Find one of 9 crystals of three elements whose effective electron mass is 0.653 mₑ, within 0.020 mₑ. You compute the candidates one after another using MS2 in VASP 6.6.1. The crystal structures were relaxed with PBEsol before these calculations. The following table shows, for each candidate, the band gap that earlier calculations report.

```
candidate         band gap (eV)
Hf3GeO8 (C2/m)              2.7
YInN2 (I4_1/amd)            1.4
ZrHf3O8 (P-42m)             4.7
BPC2 (Pmm2)                 0.6
Pb2SeS (Fd-3m)              0.3
TaNb3N4 (Pmm2)              0.5
Hf3SnO8 (P-43m)             4.3
TiSiC2 (P3m1)               1.3
SnSiO4 (P2)                 3.1
```

Past results for crystals of three elements guide the search. In these crystals a larger band gap mostly means a larger effective electron mass.

ZrHf3O8 comes first, with an effective electron mass of 0.853 mₑ.

The result lies above the target. You move to a smaller band gap and pick SnSiO4 (3.1 eV), which yields 0.468 mₑ.

A straight line through the last two results puts the target at a band gap of about 3.9 eV. Of the candidates left, Hf3SnO8 comes nearest with 4.3 eV, and it gives 0.657 mₑ.

The value is close enough to 0.653 mₑ, so this crystal is the answer.